The question is which of 11 crystals that contain titanium has a maximum zone-centre phonon frequency without LO shift of 775 cm⁻¹, to within 20 cm⁻¹. We answer it with SevenNet-l3i5 calculations in SevenNet, one candidate at a time.

The following table gives the mean nearest-neighbour distance of each candidate as obtained in earlier calculations.

| candidate | mean nearest-neighbour distance (Å) |
|---|---|
| ZrTiS3O (Amm2) | 2.2561 |
| Ti2AlRu (P4/mmm) | 2.6863 |
| Ti3InN2 (P6_3/mmc) | 2.2445 |
| HfTiSiC (R3m) | 2.3154 |
| ZrHfTi2Si4 (Pm) | 2.5492 |
| TiTa (Cmmm) | 2.8346 |
| HfTi2C3 (C2/m) | 2.1950 |
| TiZn2SiO6 (P4/mmm) | 1.9439 |
| TiIn3O6 (R3) | 2.0831 |
| Ca2TiSnO6 (P4/mmm) | 2.1162 |
| TiIrSi4 (Amm2) | 2.4475 |

The choice follows a trend from earlier results for crystals that contain titanium: those with a larger mean nearest-neighbour distance mostly show a lower maximum zone-centre phonon frequency without LO shift.

Starting with TiTa, we find a maximum zone-centre phonon frequency without LO shift of 178 cm⁻¹. Being below the target, this points to a crystal with a smaller mean nearest-neighbour distance, and Ca2TiSnO6, at 2.1162 Å, yields 788 cm⁻¹. Ca2TiSnO6 meets the target with 788 cm⁻¹, after two runs.